This record follows a search through 16 crystals of space group I-4 for an elastic constant C44 of 9.8 GPa, within 2.0 GPa. Each candidate is calculated in turn with SevenNet-l3i5, using SevenNet.

Earlier calculations provide the mean nearest-neighbour distance for all candidates. They are collected here.

| candidate | mean nearest-neighbour distance (Å) |
|---|---|
| LaScTaNbO8 | 1.97 |
| YNbGe2O8 | 1.86 |
| CdHg4Te4Se | 2.81 |
| Sn9C | 2.57 |
| Zr2SiGeO8 | 1.80 |
| Na2AlBSe4 | 2.35 |
| Sc2CdTe4 | 2.82 |
| YMg4NbO8 | 1.93 |
| AlGaCdTe4 | 2.69 |
| Mg4ScNbO8 | 1.92 |
| Ga2CuAuSe4 | 2.47 |
| MgCdPb2As4 | 2.69 |
| HfGe2SnO8 | 1.85 |
| Si4SnC5 | 1.93 |
| SiGePb2O8 | 1.82 |
| InAg2BS4 | 2.19 |

For crystals of space group I-4, earlier results suggest that a larger mean nearest-neighbour distance usually comes with a lower elastic constant C44, and the search follows this.

Starting with MgCdPb2As4, we obtain 15.2 GPa. Since the result exceeds the target, the next choice is CdHg4Te4Se, whose mean nearest-neighbour distance of 2.81 Å is larger. It yields 17.7 GPa. With CdHg4Te4Se the value moved the wrong way, despite its mean nearest-neighbour distance. Other factors matter too, and the search goes on. Since the result exceeds the target, the next choice is Sc2CdTe4, whose mean nearest-neighbour distance of 2.82 Å is larger. It yields 10.4 GPa. So this is the crystal that was looked for, and no further candidates need to be checked.